Selecting among crystals that contain selenium by mean nearest-neighbour distance

We seek, among 16 crystals that contain selenium, a crystal whose mean nearest-neighbour distance equals 2.674 Å to within 0.010 Å, calculating the mean nearest-neighbour distance of each candidate in turn with MACE 0.3.16 using MACE-MPA-0.

The following table records the mean atomic mass, already known for every candidate.

| candidate | mean atomic mass (u) |
|---|---|
| Zn8TeSe3S4 (P3m1) | 63.49 |
| In2Ag2TeSe3 (C2) | 101.24 |
| CaCu2SnSe4 (I-42m) | 75.22 |
| Zn3TeSeS (Cm) | 72.46 |
| Cd2Cu2Ag2GeSnSe8 (C2) | 86.92 |
| PdTeSe (P2_13) | 104.33 |
| Sn4Se3S5 (R3m) | 72.67 |
| KTlAg6Se4 (Cm) | 100.55 |
| LuTlTeSe (R3m) | 146.48 |
| In2TeSe (Pmn2_1) | 109.05 |
| Cu2HgSnSe4 (I-42m) | 95.28 |
| ZnCu2SiSe4 (I-4) | 67.06 |
| ZnAlSbSe (R3m) | 73.27 |
| Bi4TeSeO4 (Cmmm) | 110.65 |
| NaLiCu2Se2 (Immm) | 52.49 |
| Cd4TeSeS2 (C2/m) | 90.04 |

Earlier results for crystals that contain selenium point to a common trend: where the mean atomic mass is higher, the mean nearest-neighbour distance is mostly larger as well. This relation guided the choice of candidates.

Beginning with ZnCu2SiSe4, one obtains a mean nearest-neighbour distance of 2.379 Å. Since the target is undershot, the next candidate is PdTeSe, whose mean atomic mass is higher at 104.33 u, and it returns 2.676 Å. This value matches the target of 2.674 Å within the tolerance, so this crystal is the one sought.